The aim was to find, among 12 crystals of space group P4/nmm, a crystal with a bulk modulus of 105.95 GPa within 8.00 GPa. Calculations used PBEsol in the unnamed code, one candidate after another. The candidates and their mean nearest-neighbour distance, taken from earlier calculations, are given below.

| candidate | mean nearest-neighbour distance (Å) |
|---|---|
| TaCrN | 2.072 |
| ThSeO | 2.622 |
| LiMgAs | 2.611 |
| Ag2AuPdSn2 | 2.738 |
| YPt2Ge2 | 2.602 |
| ThSO | 2.565 |
| ZrNbN2 | 2.191 |
| ThTeO | 2.693 |
| TiWN | 2.130 |
| ThCu2Si2 | 2.523 |
| YTiSn | 2.941 |
| Ta2Ni3 | 2.567 |

The choice of candidates followed a trend from earlier results for crystals of space group P4/nmm. In these, the bulk modulus mostly falls as the mean nearest-neighbour distance rises.

The first candidate is TiWN. Its bulk modulus is 256.53 GPa.

To lower the result, we chose Ta2Ni3, whose mean nearest-neighbour distance is larger (2.567 Å). This gives 234.16 GPa.

The result exceeds the target. YTiSn, with its larger mean nearest-neighbour distance of 2.941 Å, gives 83.48 GPa.

The result falls short of the target. Ag2AuPdSn2, with its smaller mean nearest-neighbour distance of 2.738 Å, gives 110.23 GPa.

This is the crystal that was sought.